To find which of 11 crystals that contain nickel has a bulk modulus of 128.58 GPa within 5.00 GPa, calculations with PBEsol in GPAW 26.7.0 were carried out candidate by candidate. Values of the formation energy, obtained in earlier calculations, are available for all candidates and are listed below.

| candidate | formation energy (eV/atom) |
|---|---|
| Ni3Cu (Cu3Au type) | 0.040 |
| Ni8WMo (P4/m) | -0.120 |
| TiNi (CsCl type) | -0.370 |
| HfNiSi (half-Heusler) | -0.845 |
| NiAu3 (Cu3Au type) | 0.098 |
| TaNiSi (half-Heusler) | -0.379 |
| ScNiSb (half-Heusler) | -0.961 |
| NiW (P4/mmm) | 0.047 |
| Ni3Si (Cu3Au type) | -0.522 |
| NiGe (CsCl type) | -0.131 |
| GaNi3 (Cu3Au type) | -0.316 |

Among crystals that contain nickel, a higher formation energy has been found in earlier results to go mostly with a higher bulk modulus, and the choice of candidates was guided accordingly. The search was begun with Ni3Si, for which 241.33 GPa was obtained. Too high a result led to the choice of a crystal with a lower formation energy, namely ScNiSb (-0.961 eV/atom), which yielded 116.02 GPa. By a linear estimate from the two latest results, the target corresponds to a formation energy of about -0.917 eV/atom. The closest remaining candidate, HfNiSi at -0.845 eV/atom, yielded 167.87 GPa. The search for a crystal with a target of 128.58 GPa ended without success. It was inferred from the results and from the guiding rule that the formation energy of such a crystal should lie between -0.961 eV/atom and -0.845 eV/atom. No untried candidate was available in this range, and the closest result recorded was ScNiSb's, at 116.02 GPa.